**Finding the biaxial strain in the (100) plane that gives SrCaFe2O6 (P4/mmm) the wanted volume per atom**

We need the biaxial strain in the (100) plane that brings the volume per atom of SrCaFe2O6 (P4/mmm) to 11.45 Å³, within 0.04 Å³. Runs are made with PBE in VASP 6.6.1. We can run at -3, -1.5, 0, +1.5 and +3 % and at no other setting.

Start at 0 %. Result: 11.13 Å³.

Current result: too low. From physics, stretching a crystal usually gives it more volume. So the search moves to +1.5 %. Result: 11.32 Å³.

A linear estimate puts the target near +2.5 %. The run at +3 %, the nearest available, gives 11.53 Å³.

No setting meets the tolerance. The target 11.45 Å³ lies between the results for +1.5 % and +3 %, two neighbouring settings. Neither is close enough. The nearest is +3 %, with 11.53 Å³. A straight line between the two results reaches the target at about +2.4 %.